The question: at which pressure does the band gap of Rb2S (antifluorite) reach 2.259 eV, within 0.020 eV? We answer it with WC calculations in Elk 10.4.9. These calculations start from structures relaxed with PBEsol. The setting is limited to a fixed set. It can take 0, 2, 4, 6 and 8 GPa, and nothing in between.

The first run is at 0 GPa. It gives 2.085 eV. As the first run was made at an end of the range and fell short, there is just one direction left to explore. Trying 4 GPa gives 2.387 eV.

Draw a straight line through the last two points. It hits the target near 2.3 GPa. The next run is at 2 GPa and gives 2.261 eV. This meets the target of 2.259 eV. The search took three runs.